**Finding the pressure that gives ZrHfSnO6 (P3m1) a chosen lattice parameter a**

The question for ZrHfSnO6 (P3m1) is at which pressure its lattice parameter a reaches 3.557 Å, within 0.002 Å. We answer it with PET-OMat-S calculations in UPET. It is worth keeping in mind that the runs are limited to a fixed set of settings, namely 0, 2.5, 5 and 7.5 GPa.

The first run, at 7.5 GPa, gives 3.547 Å.
Our current result is too low. We know from physics that pressure usually shortens the lattice parameters. This points to 2.5 GPa as the next setting, and the calculation gives 3.568 Å.
From a straight line through the two latest points, the target should lie near 5.1 GPa. The closest setting available, 5 GPa, yields 3.557 Å.
This agrees with the target within the tolerance, which concludes the search.